## Which thickness of a film with (101) faces gives Al2Cu (I4/mcm) the mean nearest-neighbour distance we want?

I want the mean nearest-neighbour distance of Al2Cu (I4/mcm) to come to 2.472 Å, within 0.001 Å, and I search for the thickness of a film with (101) faces that achieves this with PET-OMAD-S calculations in UPET 0.3.1. For this exercise, runs are possible at 3.8, 5.7, 7.6 and 9.5 Å only.

I start at 7.6 Å and get 2.483 Å. The value is above the target. With a single run I cannot tell the direction, so I try 3.8 Å next and get 2.468 Å.

3.8 Å and 7.6 Å enclose the target, so 5.7 Å comes next. It gives 2.472 Å. Close enough: the search finishes here, after three runs in total.